Which of 11 crystals that contain indium has a band gap of 0.58 eV, within 0.07 eV? Calculations with r2SCAN+rVV10 in VASP, one candidate at a time, can find out. Known values of mean atomic mass for all candidates are collected below.

| candidate | mean atomic mass (u) |
|---|---|
| InBi2 (P6/mmm) | 177.6 |
| AlInAs2 (P4/mmm) | 72.9 |
| InCuAu2 (P4/mmm) | 143.1 |
| Al2In2AsP3 (Pm) | 56.4 |
| In2O3 (R-3c) | 55.5 |
| In4Sb2Te8S (C2/m) | 117.0 |
| InAlN2 (P4/mmm) | 42.5 |
| AlIn2Sb3 (P3m1) | 103.7 |
| GaInS2 (P-3m1) | 62.2 |
| Al2In4Sb3N3 (P3m1) | 76.7 |
| Ga2InSbP2 (Imm2) | 73.0 |

Guided by earlier results for crystals that contain indium, the search relies on the finding that those with a higher mean atomic mass mostly show a smaller band gap.

A calculation for In2O3 opens the search and yields 1.77 eV.

Above the target, then. Next in line is In4Sb2Te8S, chosen for its higher mean atomic mass of 117.0 u, and it gives 0.00 eV.

A straight line through the last two results puts the target at a mean atomic mass of about 96.8 u. Of the candidates left, AlIn2Sb3 comes nearest (103.7 u), and it gives 0.60 eV.

This crystal fits, and the search ends here.